## Tuning the mean nearest-neighbour distance of KI (CsCl type) through the biaxial strain in the (110) plane

Which biaxial strain in the (110) plane brings the mean nearest-neighbour distance of KI (CsCl type) to 3.6449 Å, give or take 0.0010 Å? The answer comes from PBEsol calculations in VASP 6.6.1. At present, the runs are limited to 0, +0.8, +1.6 and +2.4 %.

Starting at 0 % gives a value of 3.6646 Å.

A first run at the edge of the range gave a value that was too high. Because settings remain on one side only, +1.6 % is tried next. It gives 3.6516 Å.

By a linear estimate from the last two runs, the target lies at about +2.42 %. Running at +2.4 %, the nearest available setting, gives 3.6454 Å.

This is within the tolerance, so the search ends here.